We searched among 16 crystals of space group P1 that contain nitrogen for one with a shear modulus of 132.43 GPa, within 3.00 GPa, calculating the shear modulus of one candidate at a time with PET-OMAD-S in UPET 0.3.1.

The table below lists the volume per atom of each candidate, taken from earlier calculations.

| candidate | volume per atom (Å³) |
|---|---|
| B3PC6N2 | 6.6 |
| ZrHf2Si3N8 | 11.6 |
| YSc2Al2InN6 | 13.3 |
| Zn4PC4N7 | 14.0 |
| Mg4ZrSi2SnN8 | 12.2 |
| AlGa3InN5 | 11.9 |
| YSc2AlN4 | 11.4 |
| Zr2HfSi3N8 | 11.6 |
| Mg3ZnSi4N8 | 10.6 |
| HfSi2Ge2SnN8 | 11.7 |
| Zn4Si2GeSnN8 | 11.3 |
| Mg4HfSi2SnN8 | 12.1 |
| Y2Sc6AlInN10 | 11.7 |
| TiTaNbCN2 | 11.1 |
| Ta3Nb3P2N4 | 12.4 |
| MgZn3Si4N8 | 10.4 |

Earlier data on crystals of space group P1 that contain nitrogen showed a larger volume per atom mostly paired with a lower shear modulus. The next candidate was chosen with this in mind. For the first candidate, AlGa3InN5, the calculation gave 85.72 GPa. The last value fell short of the target, so TiTaNbCN2, with its smaller volume per atom of 11.1 Å³, was calculated next, giving 133.42 GPa. With the value inside the tolerance around the target of 132.43 GPa, this crystal was the answer, found after two runs.